This part of the data set asks at which strain along [100] under uniaxial stress the density of FeMo2B2 (P4/mbm) reaches 8.689 g/cm³, within 0.005 g/cm³. The answer comes from calculations with PBEsol in VASP. Calculations exist at -1, 0, +1 and +2 %. Settings in between were not run.

A first run is made at 0 %. It gives 8.756 g/cm³. So far the value is too high. It is known that stretching a crystal usually lowers its density. This points to +1 % as the next setting, and the run there gives 8.722 g/cm³. The last two runs define a straight line that meets the target at about +2.0 %. The nearest setting available is +2 %, where the calculation gives 8.689 g/cm³. This meets the target of 8.689 g/cm³ within the tolerance. The search took three runs in total.